Adjustment of share of N replaced by P to reach a target transverse speed of sound in WN2 (P-6m2)

Calculations with PBEsol in the unnamed plane-wave code are used to find the share of N replaced by P at which the transverse speed of sound of WN2 (P-6m2) comes to 3.185 km/s, to within 0.007 km/s. Calculations are available only at 0, 25, 50, 75 and 100 %.

The search begins at 25 %, where the result is 3.812 km/s.

The value is too high, and one run alone does not indicate the direction of change. A second run at 75 % is therefore made, giving 3.186 km/s.

The result meets the target of 3.185 km/s within the tolerance, so the search stops after two runs.